### Finding the share of Si replaced by Pb that gives Si3Sn (R3m) a target density

Calculations with SevenNet-l3i5 in SevenNet are used to find out at which share of Si replaced by Pb the density of Si3Sn (R3m) equals 5.932 g/cm³, to within 0.200 g/cm³. The set of settings for which runs can be carried out is fixed to 0, 16.7, 50 and 100 %.

The search starts at 100 %, where the result is 7.221 g/cm³. The first run used the setting at one end of the available range, and its result was too high. Only settings on one side of it remain, so the next run uses 16.7 %, which gives 4.473 g/cm³. A straight line through the last two runs reaches the target at about 61 %. The nearest available setting is 50 %, which gives 5.930 g/cm³. With this result inside the tolerance, the workflow stops, having used three runs in total.